Here we search among 9 crystals of space group I4mm that contain chlorine for a crystal with a lattice parameter a of 7.895 Å, give or take 0.100 Å. Each candidate is calculated separately with PBE in Quantum ESPRESSO.

Before calculating anything, we collect the known mean atomic mass of every candidate in a table.

| candidate | mean atomic mass (u) |
|---|---|
| Cs2ScInBrCl5 | 68.28 |
| Cs2InBiBr5Cl | 102.46 |
| Cs2InSbBrCl5 | 75.96 |
| BaSr3Cl4F4 | 51.50 |
| Cs2YInBrCl5 | 72.67 |
| Cs2InBiBrCl5 | 84.68 |
| Ba3SrCl4F4 | 59.78 |
| Y4Br3ClO4 | 57.90 |
| Y4BrCl3O4 | 50.49 |

A helpful pattern comes from earlier results for crystals of space group I4mm that contain chlorine: when the mean atomic mass is higher, the lattice parameter a is mostly larger too. We use this to decide where to look.

1. The first candidate is BaSr3Cl4F4, and the calculation gives a lattice parameter a of 6.003 Å.
2. That falls short of the target, so we move to a higher mean atomic mass and calculate Cs2InSbBrCl5 (75.96 u). The result is 8.027 Å.
3. A linear estimate from the last two results gives a mean atomic mass of about 74.36 u. The closest remaining candidate is Cs2YInBrCl5, at 72.67 u. The result is 8.092 Å.
4. The result for Cs2YInBrCl5 has moved away from the target, against our rule of thumb, which shows that the mean atomic mass is not all that matters. We continue the search from here. To bring the value down toward the target, we pick a crystal with a lower mean atomic mass, namely Cs2ScInBrCl5 with 68.28 u. It yields 7.881 Å.

With this result we have found the crystal we were after, and no further calculations are needed. In total, the search for 7.895 Å took four runs.